Finding the pressure that gives CsCl (rock salt) a chosen volume per atom

The volume per atom of CsCl (rock salt) should come to 37.2 Å³, within 0.3 Å³. The question is which pressure achieves this. Runs with r2SCAN in VASP are used to find out. The search is limited to 0, 1, 2, 3 and 4 GPa. Runs cannot be made at any other setting.

At 0 GPa, the first calculation gives 42.9 Å³.

So far the result is too high. Since pressure lowers the volume per atom, the search moves to 2 GPa. That run gives 38.7 Å³.

A linear estimate from the last two runs points to about 2.7 GPa. The closest setting that can be used is 3 GPa. The result there is 37.2 Å³.

This lies within the tolerance. The search took three runs.